The question here is at which pressure the density of NaHf2BiO6 (P4/mmm) reaches 9.057 g/cm³, to within 0.080 g/cm³. We answer it with PBEsol calculations in GPAW. We can run calculations at 0, 5, 10 and 20 GPa and at no other settings.

The first run, at 0 GPa, gives 8.365 g/cm³. The value so far is too low. Since pressure raises the density, the next run moves to 10 GPa, which gives 8.807 g/cm³. On a straight line through the two most recent points, the target would be met at about 15.7 GPa. The closest available setting, 20 GPa, gives 9.192 g/cm³. The target of 9.057 g/cm³ sits between the values for the adjacent settings 10 GPa and 20 GPa, and neither lies within the tolerance. The search therefore stops with no setting found. The best of the two is 20 GPa, at 9.192 g/cm³, and linear interpolation suggests the target would be reached at about 16.5 GPa.